We look for the biaxial strain in the (0001) plane at which the volume per atom of AlN (wurtzite) reaches 10.64 Å³ within 0.02 Å³, and answer this with SevenNet-l3i5 calculations in SevenNet 0.13.0. Calculations are possible at -2.4, -1.6, -0.8 and 0 % and at no intermediate or further settings.

The first run, at −2.4 %, gives 10.26 Å³. So far the result is too low, and stretching a crystal usually gives it more volume. The search therefore continues with −1.6 % and obtains 10.39 Å³.

A linear estimate from the last two runs places the target near −0.06 %. We run at 0 %, the closest setting available, and obtain 10.63 Å³. This lies within the tolerance of the target, so the search ends.